## Finding the biaxial strain in the (001) plane at which IrWO5 (Amm2) reaches a target strain normal to the plane

We look for the biaxial strain in the (001) plane that brings the strain normal to the plane of IrWO5 (Amm2) to 0.314 % (tolerance 0.060 %), using PBEsol in CP2K. Runs are possible only at -1.6, -0.8, +0.8 and +1.6 %.

At +0.8 %, the first result is -0.311 %. With the value too low, the search turns to -1.6 %, because a crystal that is stretched in a plane usually gets thinner across it. The run gives 0.658 %. A straight line through the last two results puts the target at roughly -0.75 %. At -0.8 %, the nearest setting available, the value is 0.300 %. This meets the target of 0.314 % within the tolerance, and the search stops.